# Finding a target density among crystals that contain nickel

Among 11 crystals that contain nickel, we look for one whose density equals 16.5 g/cm³, within 0.2 g/cm³, calculating one candidate after another with PBEsol in VASP.

The mean atomic mass of each candidate is already known and appears in the table below.

| candidate | structure | mean atomic mass (u) |
|---|---|---|
| Sc2NiPdSb2 | P-4m2 | 83 |
| NaYNi4Si2 | P-6m2 | 50 |
| Ni2Pt3Ru | C2/m | 134 |
| V2NiPdSi2 | R3m | 54 |
| MnFeNi9Pd | Amm2 | 62 |
| NiCu3Ru | I4mm | 70 |
| In2NiAuPd2 | P3m1 | 116 |
| ScVNi2 | P4/mmm | 53 |
| La2MgNi2 | P4/mbm | 84 |
| Sr2NiTeO6 | I4/m | 46 |
| Ni3Cu3Sn2 | R3m | 76 |

Earlier results for crystals that contain nickel show that those with a higher mean atomic mass mostly have a higher density. This guides the choice of the next candidate. The first candidate is NiCu3Ru, with a density of 10.0 g/cm³. Since the value is too low, the next choice is In2NiAuPd2, with a higher mean atomic mass of 116 u. The calculation returns 12.1 g/cm³. Too low, so we turn to Ni2Pt3Ru, whose mean atomic mass of 134 u is higher. It gives 16.6 g/cm³. This crystal matches the target of 16.5 g/cm³, so no further candidate is needed.